Task: which of 13 films with (110) faces has a surface energy of 1.575 J/m², within 0.040 J/m²? We calculate the surface energy with PET-MAD-S 1.6 in UPET, one candidate at a time.

Earlier calculations provide one more number per candidate, the mean nearest-neighbour distance. See the table.

| candidate | crystal structure | film | mean nearest-neighbour distance (Å) |
|---|---|---|---|
| AlGaAu(110) | half-Heusler | 8.5 Å | 2.60 |
| Li(110) | bcc | 7.3 Å | 2.94 |
| Ni2AgSn(110) | Heusler | 4.3 Å | 2.60 |
| Li2SiO3(110) | Cmc2_1 | 14.0 Å | 1.70 |
| LiCdAg2(110) | Heusler | 11.7 Å | 2.78 |
| BaSi2(110) | I4_1/amd | 6.6 Å | 2.65 |
| BAs(110) | zinc blende | 13.5 Å | 2.05 |
| ScGa(110) | CsCl type | 14.2 Å | 2.89 |
| TaNbC2(110) | P4/mmm | 9.0 Å | 2.14 |
| TaTe4(110) | P4/mcc | 18.8 Å | 2.86 |
| LaB6(110) | Pm-3m | 14.7 Å | 1.87 |
| ScInN2(110) | P4/mmm | 9.1 Å | 2.23 |
| Ac(110) | fcc | 9.8 Å | 3.87 |

Which candidate comes next? For films with (110) faces, earlier results help. A larger mean nearest-neighbour distance there mostly means a lower surface energy.

For AlGaAu(110), the first candidate, the surface energy is 1.089 J/m². Too low. We move to a smaller mean nearest-neighbour distance and choose TaNbC2(110), whose mean nearest-neighbour distance is 2.14 Å. The result is 1.447 J/m². We draw a straight line through the last two results. It points to a mean nearest-neighbour distance of about 1.98 Å. The closest remaining crystal is BAs(110) (2.05 Å). Its result is 1.601 J/m². The search ends here, after three runs. This is the crystal we looked for.